## A wanted lattice parameter a for Pt (fcc) by adjusting the pressure

At which pressure does the lattice parameter a of Pt (fcc) reach 3.913 Å, within 0.004 Å? Runs with rSCAN in GPAW answer this. The available settings are 0, 5, 10 and 15 GPa. No other setting can be run.

The search begins at 5 GPa, with a result of 3.920 Å. It is known that pressure usually shortens the lattice parameters. Because the current value is too high, the next run used 15 GPa and obtained 3.879 Å. The target lies between the results at 5 GPa and 15 GPa, so 10 GPa comes next. It gives 3.899 Å. The search ends without a match. The target of 3.913 Å lies between the results for 5 GPa and 10 GPa, which are adjacent settings, yet both miss the tolerance. Of the two, 5 GPa comes closest with 3.920 Å. Linear interpolation puts the target near 6.7 GPa.